Search over pressure for a chosen density in Rh (hcp)

Runs with PBEsol in VASP are used to find the pressure at which Rh (hcp) has a density of 12.81 g/cm³, to within 0.01 g/cm³. Calculations are available only at the following settings: 0, 1.5, 3, 4.5 and 6 GPa.

The first setting tried is 0 GPa, and the value there is 12.62 g/cm³. The next run uses 3 GPa and gives 12.75 g/cm³. This choice follows from the value so far being too low, since pressure raises the density. A linear estimate from the last two runs puts the target at about 4.4 GPa. The closest setting available is 4.5 GPa, and it gives 12.81 g/cm³. This is within the tolerance, and the search ends after three runs.